This report covers a search for the biaxial strain in the (0001) plane that gives Al2GaInN4 (P3m1) a minimum direct gap of 1.58 eV within 0.01 eV, based on r2SCAN calculations in VASP. Structures used here come from an earlier relaxation with PBE. Only -2, -1, 0, +1 and +2 % are available as settings for the runs.

Starting at 0 %, the result is 1.54 eV. The value falls short of the target. To establish which way to go, a run at -2 % follows. It gives 1.42 eV. The last two runs, joined by a straight line, point to roughly +0.7 %. Run at +1 %: 1.58 eV. That meets the target of 1.58 eV within the set tolerance, so no further runs are needed.